This record follows a search for the strain along [0001] under uniaxial stress that brings the Fermi velocity of TiMoC (P3m1) to 2.11 ×10⁵ m/s, within 0.01 ×10⁵ m/s. All runs used TPSS in Quantum ESPRESSO. The atomic positions and cell shapes were taken from a prior relaxation with PBEsol. Calculations are available only at the following settings: -0.5, 0, +0.5 and +1 %.

The first run, at 0 %, gives 2.06 ×10⁵ m/s. Too low. Since one point says nothing about the direction, we make a second run at -0.5 %, which gives 2.11 ×10⁵ m/s. That is close enough to the target of 2.11 ×10⁵ m/s, and the search ends after two runs.